The aim is a minimum direct gap of 1.065 eV for MgCd5Te3Se3 (P3m1), within 0.004 eV, by changing the strain along [0001] under uniaxial stress. Each setting was calculated with HSE06@PBE, using GPAW. The crystal structures themselves had been relaxed beforehand with a different method, PBEsol. Since the calculations can only be done at -1, -0.5, 0, +0.5 and +1 %, the question really comes down to which of these settings gets closest.

At 0 %, the starting point, the result is 1.043 eV. Since the result falls short and one run says nothing about the direction, the next step is simply a test at -1 %. That gives 1.085 eV. A straight line through the last two runs reaches the target at about -0.52 %. The nearest setting available is -0.5 %, which gives 1.066 eV. That is within the tolerance, so the search stops here.